This section shows how to search a set of 13 films with (11-20) faces for an ionisation energy of 5.5 eV, within 0.1 eV. The ionisation energy of each candidate is calculated in turn with HSE06 in VASP. Before these calculations were made, the structures were relaxed with PBEsol. We start from earlier calculations, which provide the band gap of each candidate. The following table summarizes them.

| candidate | crystal structure | film | band gap (eV) |
|---|---|---|---|
| CaCdAsBr(11-20) | P-6m2 | 9.6 Å | 2.18 |
| GaInSb2(11-20) | P3m1 | 4.4 Å | 1.89 |
| CdZnS2(11-20) | R3m | 7.9 Å | 3.14 |
| Mg4SiGe(11-20) | R-3m | 4.5 Å | 0.90 |
| AlGaInSb3(11-20) | P3m1 | 8.9 Å | 1.30 |
| Mg2TeS(11-20) | P3m1 | 10.7 Å | 3.26 |
| Mg2Zn2TeSe3(11-20) | – | 8 Å, Te at the surface | 3.18 |
| Cd3TeSeS(11-20) | P3m1 | 8.7 Å | 2.28 |
| Mg2TeSe(11-20) | – | 9 Å, Se at the surface | 3.52 |
| Ge4SnTe4S(11-20) | R3m | 4.2 Å | 1.12 |
| Ge3TeSeS(11-20) | P3m1 | 7.9 Å | 1.11 |
| CaCd2As2(11-20) | P-3m1 | 8.7 Å | 1.07 |
| Ga4AsPN2(11-20) | – | 7 Å, P at the surface | 1.35 |

Among films with (11-20) faces, a larger band gap has mostly gone together with a higher ionisation energy in earlier results. This helps us decide which candidate to try next.

We begin with Ge3TeSeS(11-20). Its ionisation energy comes out as 5.0 eV. This is too low, so we next choose a crystal with a larger band gap: GaInSb2(11-20), whose band gap is 1.89 eV. It gives 5.4 eV. With this result we have found the crystal we were looking for, and no further candidates need to be examined.